The task for Ti2W2Si3Ge (Pmm2) is to find the biaxial strain in the (010) plane that brings its density to 8.61 g/cm³, within 0.02 g/cm³, using PBEsol calculations in VASP. Of all possible settings, only -2, -1, 0, +1 and +2 % can be used in a run.

The search starts at 0 %, which gives 8.81 g/cm³. Because stretching a crystal usually lowers its density, a value that is too high means stepping toward +2 %. Result: 8.62 g/cm³. That is within tolerance, so the search stops here.